**AlInSe2 (Cm): adjusting strain along [100] under uniaxial stress to reach a set band gap**

Runs with GLLB-SC in GPAW search for the strain along [100] under uniaxial stress that brings the band gap of AlInSe2 (Cm) to 2.21 eV, within 0.01 eV. These calculations used structures already relaxed with PBE+D3(BJ). Runs are possible only at -2, -1, 0, +1 and +2 %.

Starting at 0 % yields 2.05 eV. That is too low. One run cannot show which way to go, so a second one follows at −2 %. It gives 2.23 eV. With the target bracketed by −2 % and 0 %, −1 % is tried next. Result: 2.21 eV. That is within the tolerance of the target, so the search ends.